The pressure at which SiGe2C (P3m1) reaches a target density

Calculations with LAK in VASP 6.6.1 were used to find the pressure at which SiGe2C (P3m1) has a density of 4.770 g/cm³, within 0.030 g/cm³. The accessible settings are restricted to 0, 4, 8, 12 and 16 GPa.

The first run, at 0 GPa, gave 4.108 g/cm³. So far the result is too low. It is known that pressure raises the density. The search therefore moves to 8 GPa. There the value is 4.463 g/cm³. From the last two runs, a linear estimate puts the target at about 14.9 GPa. The run at the nearest setting, 16 GPa, yielded 4.762 g/cm³. This lies within the tolerance of the target value. No further runs are needed.

A complete record of the runs, in the order in which they were made, is given in the table below.

| pressure (GPa) | density (g/cm³) |
|---|---|
| 0 | 4.108 |
| 8 | 4.463 |
| 16 | 4.762 |